Exercise: which of 9 crystals of space group I-42d has a band gap of 1.22 eV, within 0.05 eV? The band gap is calculated with WC in SIESTA, one candidate at a time.

Each candidate's mean atomic mass is available from the start:

| candidate | mean atomic mass (u) |
|---|---|
| MgSnAs2 | 73.2 |
| ZnSnSb2 | 106.9 |
| InCuSe2 | 84.1 |
| AlInAs2 | 72.9 |
| MgSiAs2 | 50.6 |
| TlCuSe2 | 106.5 |
| ZnGeN2 | 41.5 |
| GaCuSe2 | 72.8 |
| B2CS | 16.4 |

Guide: in earlier results for crystals of space group I-42d, the band gap is mostly smaller where the mean atomic mass is higher.

1. We start with GaCuSe2: 0.15 eV.
2. Since the value is too low, B2CS follows, its mean atomic mass being lower at 16.4 u. It yields 1.29 eV.
3. To bring the value down, we choose a higher mean atomic mass. ZnGeN2 has 41.5 u and gives 1.64 eV.
4. The result for ZnGeN2 moved away from the target, against the rule of thumb, so mean atomic mass is not all that counts. The search goes on. Since the value is too high, MgSiAs2 follows, its mean atomic mass being higher at 50.6 u. It yields 1.24 eV.

This is the crystal sought, found after four runs.